Which of these 10 crystals of three elements has a Fermi velocity of 4.84 ×10⁵ m/s, within 0.20 ×10⁵ m/s? Each candidate is calculated in turn, with vdW-DF-cx in SIESTA. The crystal structures were relaxed beforehand with a different method, PBE. The mean atomic mass is known for all of them. It is listed below.

```
candidate  structure  mean atomic mass (u)
Ni2SiGe         Pmm2                    55
TaSiGe          I4mm                    94
NbVN2           P3m1                    43
TaWB2           R-3m                    97
TaNbB2          R-3m                    74
TaMoB2          R-3m                    75
TiCrN2          P3m1                    32
AlCu2Pt         Cmmm                    87
FeCoB2          Amm2                    34
AlCoCu2         Cmmm                    53
```

Among crystals of three elements, earlier results link the two properties. When the mean atomic mass is higher, the Fermi velocity is mostly higher. The choice follows this. The search begins with FeCoB2, whose Fermi velocity is 2.04 ×10⁵ m/s. Since the result is too low, the next candidate has a higher mean atomic mass. This is TaNbB2, with 74 u. Its result: 6.00 ×10⁵ m/s. Linear estimate from the last two results: a mean atomic mass of about 62 u. The nearest remaining candidate is Ni2SiGe (55 u). Result: 5.75 ×10⁵ m/s. The result is above the target. So the next pick is NbVN2, with a lower mean atomic mass of 43 u. It gives 2.67 ×10⁵ m/s. By a linear estimate the target lies at a mean atomic mass near 51 u. Among those left, AlCoCu2 is closest (53 u). Its result: 2.96 ×10⁵ m/s. After five runs, no crystal was found. The wanted crystal should have a mean atomic mass from 53 u to 55 u. This follows from the results and from the rule that guided the search. None of the remaining candidates falls in that window. The nearest value came from Ni2SiGe: 5.75 ×10⁵ m/s.